A search is made among 12 crystals that contain zirconium for a band gap of 2.28 eV, within 0.10 eV. One candidate at a time is calculated, with LDA in GPAW 26.7.0. Structures were relaxed beforehand with PBE, not with the method used here. The mean atomic mass of each candidate is already known and is listed below.

| candidate | structure | mean atomic mass (u) |
|---|---|---|
| Ba2ZrTiO6 | Amm2 | 51.0 |
| ZrTiGe2O6 | Amm2 | 38.0 |
| ZrGa8 | I4/mmm | 72.1 |
| ZrHf3TiN5 | Imm2 | 74.5 |
| ZrHfTa2O8 | P-4m2 | 63.3 |
| Ca2ZrTiO6 | I4/m | 31.5 |
| ZrHfTi2O8 | P-4m2 | 41.1 |
| Zr4SN4O | Cm | 46.9 |
| ZrNbPb2O6 | P4/mmm | 69.5 |
| ScZr2Al | Heusler | 63.6 |
| ZrHfO4 | Pmmn | 55.6 |
| Ba4ZrHf2TiO12 | I4mm | 61.9 |

Previous results for crystals that contain zirconium indicate that a higher mean atomic mass mostly comes with a smaller band gap. Candidates were chosen with this in mind.

The first candidate is ZrHfTa2O8, with a band gap of 0.00 eV.

The value lies below the target. A lower mean atomic mass is therefore sought, and ZrHfTi2O8, at 41.1 u, gives 2.31 eV.

The crystal sought has been found.